The target is a volume per atom of 24.05 Å³ for Ga3InSbP3 (Pmm2), with a tolerance of 0.03 Å³. We vary the strain along [100] under uniaxial stress and compute each setting with GFN1-xTB in tblite. We restrict the calculations to the settings -2.4, -1.2, 0, +1.2 and +2.4 %, since the setup admits no others.

Starting at 0 %, we find 24.31 Å³.
The current value is too high. Since stretching a crystal usually gives it more volume, the search moves to -2.4 %, which gives 24.04 Å³.
With this result inside the tolerance around the target of 24.05 Å³, the search concludes after two runs.